The aim of this part was to find the biaxial strain in the (0001) plane at which the in-plane stress of ZnSiN2 (R3m) reached −4.6 GPa, within 1.0 GPa. To answer this, calculations were run with PBEsol in VASP 6.6.1. Because runs were possible at -2.4, -1.2, +1.2 and +2.4 % only, the search was restricted to this set of settings.

The first run, at +1.2 %, gave 4.7 GPa. At this point the value was too high. From physics, more stretching needs more tensile stress. Following this, −1.2 % was run next and gave −5.1 GPa.

This met the target of −4.6 GPa within the tolerance, so the search was complete. From an interpolation between the runs, exactly −4.6 GPa would be reached at about −1.08 %.